Finding the pressure at which HfNi2Si2 (I4/mmm) reaches a target lattice parameter a

Here the pressure is varied until the lattice parameter a of HfNi2Si2 (I4/mmm) comes to 3.728 Å, allowing 0.003 Å either way. Each run is a PBE calculation in VASP 6.6.1. Only the following settings can be run: 0, 3, 6 and 9 GPa.

Starting at 0 GPa, the calculation gives 3.753 Å. So far the result is too high, and because pressure usually shortens the lattice parameters, the search moves to 3 GPa. That run gives 3.729 Å. This result is close enough to 3.728 Å, and the search ends after two runs.